## Crystals of space group P2_1/m: picking one by its minimum direct gap

Which of these 15 crystals of space group P2_1/m has a minimum direct gap of 1.324 eV, within 0.100 eV? We find out by running rVV10 in the unnamed code on one candidate at a time. The table below collects the mean nearest-neighbour distance of each candidate, as earlier calculations give it.

| candidate | mean nearest-neighbour distance (Å) |
|---|---|
| MoO3 | 1.78 |
| PbH9C3I | 1.32 |
| PbH9C3Cl | 1.29 |
| SiH9C3Cl | 1.23 |
| ZnPbO2 | 2.06 |
| ThTe3 | 3.03 |
| WMoO6 | 1.79 |
| ZnGeO2 | 1.95 |
| PbSeO3 | 1.90 |
| GeH9C3I | 1.27 |
| SnH9C3Br | 1.28 |
| CrMoO6 | 1.72 |
| V2O5 | 1.71 |
| SnH9C3I | 1.30 |
| WMoTeS3 | 2.49 |

If we look at earlier results for crystals of space group P2_1/m, a larger mean nearest-neighbour distance mostly comes with a smaller minimum direct gap. We choose the next candidate with that in mind. We start with PbH9C3I, and its minimum direct gap comes out at 2.790 eV. Since we're above the target, we try PbSeO3, with its larger mean nearest-neighbour distance of 1.90 Å. It gives 2.732 eV. Too high. We move to a larger mean nearest-neighbour distance and take WMoTeS3, whose mean nearest-neighbour distance is 2.49 Å. It gives 1.118 eV. Too low. We move to a smaller mean nearest-neighbour distance and take ZnPbO2, whose mean nearest-neighbour distance is 2.06 Å. It gives 1.554 eV. Look at what the four runs give us. Together with the search rule, they say the crystal we want has a mean nearest-neighbour distance between 2.06 Å and 2.49 Å, with 1.324 eV as the aim. No candidate we have not tried yet lands in that range, so the search stops here. The nearest value belongs to WMoTeS3, at 1.118 eV.